The 11 crystals that contain cadmium considered here are calculated one at a time with AK13 in VASP 6.6.1, until one gives a minimum direct gap of 2.0 eV within 0.1 eV. The calculations start from structures relaxed beforehand with r2SCAN.

The mean atomic mass of each candidate is already known and is listed below.

```
candidate          mean atomic mass (u)
CdCN2 (R-3m)                       38.1
CdSnO3 (R-3)                       55.8
LiCdAgSiS4 (I-4)                   47.9
CdCu2SiSeS3 (Cm)                   55.3
HfCdO3 (R-3)                       67.8
NaCdAgSiS4 (I-4)                   49.9
CsCd4P3 (P4/mmm)                   84.4
CdAgAuSiS4 (I-4)                   71.7
CdCuAgSiS4 (I-4)                   55.0
CdSiO3 (R-3)                       37.7
CdCu2SiTe3Se (Cm)                  91.2
```

Among crystals that contain cadmium, a higher mean atomic mass has mostly gone with a smaller minimum direct gap in earlier results, and the choice is guided by this.

For CdCu2SiTe3Se, the first candidate, the minimum direct gap comes out at 1.0 eV.

With the result below the target, CdAgAuSiS4 follows, having a mean atomic mass of 71.7 u, which is lower. Its result is 1.9 eV.

With the target of 2.0 eV met within the tolerance, the search ends here, after two runs, with this crystal.